At what share of In replaced by Ga does the band gap of InP (zinc blende) reach 0.83 eV, to within 0.04 eV? This question is addressed here by calculations with LDA in ABINIT 10.8.3. The set of settings at which calculations were possible is limited to 0, 25, 50, 75 and 100 %.

Calculated at 75 %, the value is 1.19 eV. The result exceeds the target, but one run alone does not show which way to move. A second run at 50 % gives 0.94 eV. Although the previous step brought the value closer to the target, it did not go far enough. The next run is made further on, at 25 %, and yields 0.81 eV. With this result inside the tolerance, the search is complete after three runs.

All of the calculations mentioned in the preceding paragraphs are summarised below in chronological order.

<table>
<tr><th>share replaced (%)</th><th>band gap (eV)</th></tr>
<tr><td>75</td><td>1.19</td></tr>
<tr><td>50</td><td>0.94</td></tr>
<tr><td>25</td><td>0.81</td></tr>
</table>